# How the biaxial strain in the (110) plane can bring GeO2 (rutile) to a wanted density

At which biaxial strain in the (110) plane does the density of GeO2 (rutile) come to 6.372 g/cm³, within 0.010 g/cm³? This question is answered here with PBEsol calculations in Quantum ESPRESSO. Only the settings -2.25, -1.5, -0.75 and 0 % were available for the runs.

I started with a run at 0 %, which gives 6.134 g/cm³. It is known that stretching a crystal usually lowers its density. As the current value was too low, this pointed towards -1.5 %, and that run returned 6.291 g/cm³.

According to a straight line through the last two points, the target lies at about -2.27 %. The nearest setting that can be used is -2.25 %, which gives 6.371 g/cm³. This value is sufficiently close to the target, and so no further runs were needed.